## Finding the pressure that gives Y2HfGeO7 (Cm) the wanted lattice parameter a

For Y2HfGeO7 (Cm), I'm looking for the pressure that gives a lattice parameter a of 25.36 Å ± 0.03 Å, using r2SCAN in the unnamed code. The runs are limited to the following settings: 0, 2.5, 5, 7.5 and 10 GPa.

Starting point 7.5 GPa, result 25.45 Å.

The value so far is too high. Since pressure usually shortens the lattice parameters, the next run goes to 10 GPa, which gives 25.35 Å.

This one is inside the tolerance, and the search ends with two runs.